## Search among crystals of space group P-62m for a wanted Young's modulus

The task was to find which of 15 crystals of space group P-62m had a Young's modulus of 124 GPa, within 10 GPa. The Young's modulus was calculated with MACE-MPA-0 in MACE 0.3.16 for one candidate at a time. We started from the volume per atom of the candidates, which earlier calculations had already provided, as given below.

```
candidate,volume per atom (Å³)
CoMoB,10.20
Ta2WN3,10.97
TiNiGe,13.98
Ta2VN3,10.75
BaSr5O6,18.24
Zr6FeS2,18.34
ZrMoSi,16.82
VFeB,9.23
Ti3Co3Si2Pb,14.81
NbGaP,15.66
MnCoAs,13.17
Pt6SiGe2,15.38
HfCoB,11.74
AlFe6Ge2,12.53
LaRhSb,23.29
```

Among crystals of space group P-62m, earlier results indicated that the Young's modulus was mostly lower where the volume per atom was larger. The search was guided by this.

Ta2WN3 was taken first, and its Young's modulus came out at 214 GPa. The result was above the target, and we moved to a larger volume per atom with Ti3Co3Si2Pb (14.81 Å³), which gave 120 GPa. This was the crystal we had been looking for, and the search ended there.